## Search for the shear strain between [100] and [010] that yields a specified mean nearest-neighbour distance in GaAlSb2 (Pmc2_1)

Calculations with PBE, performed in VASP, are used to find the shear strain between [100] and [010] that brings the mean nearest-neighbour distance of GaAlSb2 (Pmc2_1) to 2.673 Å within 0.001 Å. Only the settings 0, +1.8, +3.6 and +5.4 % could be sampled in the runs.

The initial run is performed at 0 % and gives 2.689 Å. With the first run placed at the extreme setting and its value too high, all remaining candidates lay on one side. Of these, +1.8 % was calculated next and yielded 2.686 Å. The change moved the result towards the target without reaching it, so the setting is advanced further to +3.6 %. This gives 2.679 Å. Assuming a linear dependence between the last two points, the target would be reached at about +5.1 %. At +5.4 %, the nearest setting available, 2.673 Å is obtained. This result meets the target within the tolerance. The search was accordingly concluded, four runs having been made in all.